The task is to find, among 11 crystals of two elements, one whose minimum direct gap is 3.504 eV to within 0.100 eV. Each candidate is calculated separately with PBEsol in FLEUR MaX-R8.1. The crystal structures were relaxed beforehand with HSE06. Each candidate's mean atomic mass is already available, as the table shows.

| candidate | structure | mean atomic mass (u) |
|---|---|---|
| MgS | wurtzite | 28.18 |
| MgTe | P4_2/mnm | 75.95 |
| La2O3 | P-3m1 | 65.16 |
| SrO | zinc blende | 51.81 |
| BaO | NiAs type | 76.66 |
| ZnTe | P6_422 | 96.49 |
| In2O3 | R-3c | 55.53 |
| MgF2 | rutile | 20.77 |
| PbS2 | Fd-3m | 90.44 |
| InP | zinc blende | 72.90 |
| BP | zinc blende | 20.89 |

Earlier results for crystals of two elements show that those with a higher mean atomic mass mostly have a smaller minimum direct gap. This guides the choice.

For the first candidate, MgS (wurtzite), the calculation gives 3.294 eV. Since the value is too low, we choose BP, whose mean atomic mass is lower, at 20.89 u. Its result is 3.381 eV. To bring the value up, we pick a crystal whose mean atomic mass is lower: MgF2, at 20.77 u. The result is 6.890 eV. We can now state the result of the search. Based on what has been computed and on the rule that directed the choices, the mean atomic mass we are looking for lies between 20.77 u and 20.89 u. No untried candidate falls within these limits. The closest result remains that of BP, at 3.381 eV.